The task is to find the biaxial strain in its plane at which the film height of LaZrBr2 (single layer) reaches 6.518 Å, within 0.008 Å. Calculations with PBE in CP2K 2026.2 answer it. Settings are fixed in advance. They are 0, +1.2, +2.4 and +3.6 %, and runs are possible at these only.

The search starts at 0 %. The result is 6.676 Å.

No setting lies past the one used first. That first value was too high. The search can therefore move in one direction only. It moves to +2.4 %, which gives 6.570 Å.

A straight line through the last two runs reaches the target at about +3.6 %. The nearest available setting is +3.6 %. It gives 6.519 Å.

This lies within the tolerance. The search took three runs.

Below is the full list of runs. The rows follow the order of the calculations.

| strain (%) | height (Å) |
|---|---|
| 0 | 6.676 |
| 2.4 | 6.570 |
| 3.6 | 6.519 |